At what biaxial strain in its plane does the band gap of WMoSe2S2 (single layer) reach 1.31 eV, to within 0.02 eV? We answer this with calculations using PBE in GPAW. We are restricted to the settings 0, +0.75, +1.5 and +2.25 %, and no other runs can be performed.

A first calculation at 0 % yields 1.48 eV. With the first setting taken from one end of the range, the value it gives is too high, and so the search can only continue in one direction. Moving on to +0.75 %, we obtain 1.42 eV. A straight line through the last two runs reaches the target at about +2.12 %. The nearest available setting is +2.25 %, and it gives 1.18 eV. A linear estimate from the last two points puts the target at roughly +1.44 %, so the next run is at +1.5 %, the nearest setting we can use. It yields 1.32 eV. This is within the tolerance of the target, so the search ends here.